The task is to find the share of Sr replaced by Pb at which Sr3MgNb2O9 (P-3m1) has a formation energy of -2.09 eV/atom, give or take 0.04 eV/atom. We use PBE in VASP 6.6.1 and try one setting after another. Only 0, 33.3, 66.7 and 100 % are available as settings for the runs, and any answer must be chosen from among them.

The first run is made at 66.7 % and gives a value of -2.40 eV/atom. The value falls short of the target, but we need a second point to see the trend. At 0 % we obtain -2.96 eV/atom. The last step went the wrong way, so the next run is at 100 %, on the other side. It gives -2.12 eV/atom. The result lies within the tolerance, which means the search is finished. Reaching -2.09 eV/atom took three runs.